### Screening crystals that contain oxygen for a target density

Here we look for a crystal among 11 crystals that contain oxygen with a density of 4.32 g/cm³, within 0.20 g/cm³, calculating the density with MACE-MPA-0 in MACE candidate by candidate. Below is the mean atomic mass of each candidate, known beforehand.

| candidate | structure | mean atomic mass (u) |
|---|---|---|
| Ba3CaN2O | P4/mmm | 70.9 |
| YTaPb2O6 | Pmm2 | 78.0 |
| Ba2CuBrO2 | R-3m | 75.0 |
| CsYHf2O6 | P4/mmm | 67.5 |
| HfSiO4 | Pmc2_1 | 45.1 |
| Pd4Se3O | I-42m | 84.8 |
| Na2SnPCO7 | P2_1/m | 26.6 |
| TaTeO | Cmmm | 108.2 |
| TaTlO4 | Cmc2_1 | 74.9 |
| ZnCdCu2O4 | P4/mmm | 46.1 |
| NbCrS2O2 | Cmmm | 40.2 |

In earlier results for crystals that contain oxygen, the ones with a higher mean atomic mass mostly had a higher density as well. This serves as a guide for the search.

First up is TaTlO4, with a result of 8.57 g/cm³.

Since the result is above the target, a crystal with a lower mean atomic mass comes next. Na2SnPCO7, at 26.6 u, gives 3.10 g/cm³.

A linear estimate from the last two results points to a mean atomic mass of about 37.4 u. NbCrS2O2, at 40.2 u, is the nearest of those left, and its result is 4.34 g/cm³.

So this is the crystal in question, and the search stops after three runs.